Sb2Te3 (R-3m): biaxial strain in the (0001) plane required for a target in-plane stress

The question is at which biaxial strain in the (0001) plane the in-plane stress of Sb2Te3 (R-3m) reaches 1.02 GPa, within 0.20 GPa. Calculations with LDA in CP2K answer it. No settings other than -3, -1.5, +1.5 and +3 % were accessible to the calculations.

The first run, at +3 %, gives 2.04 GPa.
The result is too high, and because more stretching needs more tensile stress, the search moves to +1.5 %, where the value is 1.08 GPa.
With this value inside the tolerance, no further runs are needed.